The question is which of 9 crystals of space group R3 reaches a formation energy of −2.13 eV/atom, within 0.07 eV/atom. I compute the candidates one by one with r2SCAN+rVV10 in the unnamed code.

For each candidate, the volume per atom is available from earlier calculations:

| candidate | volume per atom (Å³) |
|---|---|
| AlGa5As6 | 22.5 |
| AlGa5P6 | 20.2 |
| MgZnSn2O6 | 11.2 |
| MgZnGe2O6 | 9.7 |
| Co3PdSi4 | 11.3 |
| Sc2GaInO6 | 11.3 |
| NiIClO8 | 13.7 |
| AlGaBi2O6 | 11.5 |
| TiFeCl6 | 22.8 |

I chose candidates with this in mind: among crystals of space group R3, earlier results show that the formation energy is mostly higher where the volume per atom is larger.

1. I start with AlGa5P6, whose formation energy comes out at −0.54 eV/atom.
2. The result is too high. I move to a smaller volume per atom and try AlGaBi2O6 (11.5 Å³), which gives −2.03 eV/atom.
3. Drawing a straight line through the last two results, I expect the target at a volume per atom of about 10.9 Å³. MgZnSn2O6, with 11.2 Å³, is nearest and gives −2.09 eV/atom.

This is the crystal I was looking for.